We want to find the pressure at which Ga2In6Te7S (Amm2) has a mean nearest-neighbour distance of 2.813 Å, give or take 0.001 Å. The runs use r2SCAN in VASP. You can choose from 0, 1, 2 and 3 GPa. Other settings cannot be run.

We start at 0 GPa and get 2.836 Å. The result so far is too high. Since pressure usually brings the atoms closer together, the next run moves to 2 GPa, which gives 2.813 Å. Since the value is within the tolerance, the workflow stops at this point.